At which strain along [0001] under uniaxial stress does the density of Zr2Hf2N3 (R3m) come to 10.130 g/cm³? The answer is found by calculations with PET-MAD-S 1.6 in UPET. A deviation of up to 0.008 g/cm³ is accepted. Runs are possible only at the following settings: -1.6, -0.8, 0, +0.8 and +1.6 %.

A first calculation is made at +0.8 %. It returns 10.111 g/cm³. The value so far is too low. Since stretching a crystal usually lowers its density, the next setting is taken from the side this points to. That setting is 0 %. It gives 10.152 g/cm³. Between 0 % and +0.8 % there is no further setting to try. The target of 10.130 g/cm³ falls between their two results, but both miss the tolerance. The best available setting is +0.8 %, which gives 10.111 g/cm³. A linear estimate puts the target at roughly +0.43 %.